**Screening crystals of space group P1 for a given Debye temperature**

Which of 10 crystals of space group P1 has a Debye temperature of 355.06 K, within 10.00 K? The Debye temperature is calculated for one candidate at a time with SevenNet-0 in SevenNet 0.13.0. The table lists the mean nearest-neighbour distance of every candidate, taken from earlier calculations.

<table>
<tr><th>candidate</th><th>mean nearest-neighbour distance (Å)</th></tr>
<tr><td>Al2In4SbAs4P</td><td>2.5251</td></tr>
<tr><td>Li8SeS3O16</td><td>1.6568</td></tr>
<tr><td>ZrHf3O8</td><td>2.0886</td></tr>
<tr><td>Al10GaInP6N6</td><td>2.0679</td></tr>
<tr><td>Ge3Se4O2</td><td>2.0732</td></tr>
<tr><td>Al3GaTe2Se2S2</td><td>2.3891</td></tr>
<tr><td>SiGe3N4O2</td><td>1.7445</td></tr>
<tr><td>Al3GaIn2P2N4</td><td>2.0489</td></tr>
<tr><td>BaSr3In4O10</td><td>2.2026</td></tr>
<tr><td>Si2GeSn3S12</td><td>2.2449</td></tr>
</table>

Among crystals of space group P1, a larger mean nearest-neighbour distance has mostly gone with a lower Debye temperature in earlier results, and the search uses this.

First comes Al3GaIn2P2N4, whose Debye temperature is 392.89 K. The last value is too high. A larger mean nearest-neighbour distance points to ZrHf3O8, at 2.0886 Å, which gives 456.79 K. For ZrHf3O8 the value went the wrong way, although the rule of thumb suggested otherwise. The mean nearest-neighbour distance alone does not decide the outcome. To lower the result, we choose Si2GeSn3S12, whose mean nearest-neighbour distance of 2.2449 Å is larger. The calculation gives 211.49 K. Based on a straight line through the last two values, the target lies at a mean nearest-neighbour distance of approximately 2.1534 Å. The closest candidate not yet calculated is BaSr3In4O10, at 2.2026 Å, and its result is 351.02 K. Its value matches the target of 355.06 K within the tolerance, so this is the crystal the search looked for.